**Which biaxial strain in the (0001) plane yields the wanted volume per atom for Na2HCl (R-3m)**

Task: find the biaxial strain in the (0001) plane at which the volume per atom of Na2HCl (R-3m) reaches 18.9 Å³, within 0.1 Å³. Calculations with revTPSS in VASP answer this. Runs are possible only at 0, +1, +2 and +3 %.

A first calculation at 0 % returns 18.6 Å³. So far the result is too low, and stretching a crystal usually gives it more volume. That points to +1 %, which gives 18.9 Å³. That is within the tolerance of the target, so the search ends.